### Search for the number of layers at which MoSeS (Pnma) reaches a set band gap

I want to find the number of layers at which MoSeS (Pnma) has a band gap of 1.196 eV, within 0.030 eV. For this, I run r2SCAN+D3(BJ) calculations in the unnamed plane-wave code. The protocol allows runs at 1, 2, 3 and 4 layers and at no other settings.

The first run, at 2 layers, gives 1.309 eV. The value is too high, but I do not yet know the direction. At 4 layers, I obtain 1.127 eV. The target lies between the results at 2 layers and 4 layers, so I run at 3 layers, which lies between them. It gives 1.193 eV. This is within the tolerance, so I stop here.